Question: at what biaxial strain in the (001) plane is the volume per atom of Si (diamond) equal to 20.01 Å³, within 0.03 Å³? Method: PBE calculations with VASP. Only the settings -2.4, -1.6, -0.8 and 0 % are available for runs.

The search begins at 0 %, which gives 20.44 Å³.

Because stretching a crystal usually gives it more volume, a value that is too high points to -0.8 %. That run gives 20.23 Å³.

From the last two runs, a linear estimate puts the target at about -1.64 %. At -1.6 %, the nearest available setting, the result is 20.02 Å³.

This is within the tolerance, so the search stops here.